Choosing the thickness of a film with (10-10) faces for a target band gap in InN (wurtzite)

Our goal here: a band gap of 0.82 eV for InN (wurtzite), within 0.02 eV, by choosing the right thickness of a film with (10-10) faces. All runs are done with HSEsol in the unnamed plane-wave code. The geometries come from an earlier relaxation with PBEsol. Runs can only be done at the following settings: 6.1, 9.2, 12.3 and 15.3 Å.

Our starting point is 6.1 Å, with a result of 1.34 eV. The first run, at the outermost setting, gave a value that is too high. With that, the search can only move in one direction. Next comes 12.3 Å, with a result of 0.87 eV. The last step went the right way but not far enough, so we go further, to 15.3 Å. That gives 0.81 eV. That falls within the tolerance, so the search is finished.